We search 10 crystals that contain selenium for one whose minimum direct gap equals 0.521 eV within 0.080 eV. Each candidate in turn gets a calculation with rSCAN in GPAW. A relaxation with PBEsol precedes these calculations and supplies the structures.

The known mean atomic mass of all candidates appears in the following table.

```
candidate           mean atomic mass (u)
TaCu3Se4 (P-43m)                   85.93
Zn2SeS (P3m1)                      60.45
Zn3SeS2 (P3m1)                     56.54
MgZnCd2Se4 (P3m1)                  78.80
Ge4TeSe3 (R3m)                     81.88
Zn4TeSe3 (P-43m)                   78.25
ZrHf2TiSe8 (I-42m)                 93.99
ZnHg2SeS2 (I-4m2)                 101.61
Sn4SeS7 (R3m)                      64.85
ZnHgSe2 (P3m1)                    105.98
```

To choose among the candidates, the search uses what earlier results show for crystals that contain selenium, namely that a higher mean atomic mass mostly comes with a smaller minimum direct gap.

For ZnHg2SeS2, the first candidate, the calculated minimum direct gap is 0.340 eV. A lower mean atomic mass should raise the value, so we try ZrHf2TiSe8 (93.99 u) and find 0.572 eV. This value meets the target of 0.521 eV, so the search has found its crystal.